**Looking through crystals of space group P-3m1 that contain antimony for a set Fermi velocity**

Which of 9 crystals of space group P-3m1 that contain antimony has a Fermi velocity of 5.10 ×10⁵ m/s, within 0.20 ×10⁵ m/s? The Fermi velocity is calculated with PBEsol in Quantum ESPRESSO, one candidate at a time.

We already know the mean atomic mass of all candidates. Here it is:

\begin{tabular}{lr}
\hline
candidate & mean atomic mass (u) \\
\hline
CrPtSb2 & 123 \\
PtSb2 & 146 \\
TiCrSb2 & 86 \\
CrPdSb2 & 100 \\
ZrCrSb2 & 97 \\
HfCrSb2 & 119 \\
VMnSb2 & 87 \\
CuAuSb2 & 126 \\
NiCuSb2 & 91 \\
\hline
\end{tabular}

For crystals of space group P-3m1 that contain antimony, the mean atomic mass and the Fermi velocity tend to rise together. Earlier results show that a higher mean atomic mass mostly means a higher Fermi velocity. The search follows that hint. The search opens with ZrCrSb2. Its Fermi velocity is 3.64 ×10⁵ m/s. The result is too low. The next pick is CrPdSb2, with a higher mean atomic mass of 100 u. It returns 5.15 ×10⁵ m/s. That result is close enough to the target of 5.10 ×10⁵ m/s. The search ends with this crystal.